# Finding the biaxial strain in the (111) plane that gives Cr4AlCuS8 (F-43m) a chosen strain normal to the plane

At which biaxial strain in the (111) plane does the strain normal to the plane of Cr4AlCuS8 (F-43m) reach -0.39 %, within 0.08 %? Calculations with PBE in VASP answer this. The possible settings are -1, -0.5, +0.5 and +1 %. Values between them were not calculated.

The search starts at -0.5 %. This gives 0.38 %. The result so far was too high. Since a crystal that is stretched in a plane usually gets thinner across it, the next run used +1 %. It gave -0.75 %. A linear estimate from the last two runs puts the target near +0.52 %. The closest setting is +0.5 %, which gives -0.36 %. This is close enough to the target. The search took three runs in all.

The table below lists all runs described above, in the order in which they were made.

```
strain (%)  normal strain (%)
-0.5                     0.38
1                       -0.75
0.5                     -0.36
```